We searched for the biaxial strain in the (100) plane that brings the strain normal to the plane of VW3Si6Ge2 (Cm) to -0.4 % within 0.1 %, using PET-OMat-S in UPET 0.3.1. The possible settings are -2, -1, +1 and +2 %, and no others.

A first calculation at -2 % yields 1.0 %. The current value is too high. A crystal that is stretched in a plane usually gets thinner across it, so -1 % is the next choice, and it gives 0.5 %. From a straight line through the last two runs, the estimate is +0.8 %. The run at +1 %, nearest to it, gives -0.4 %. That is within tolerance, so no further run is needed. The search took three runs.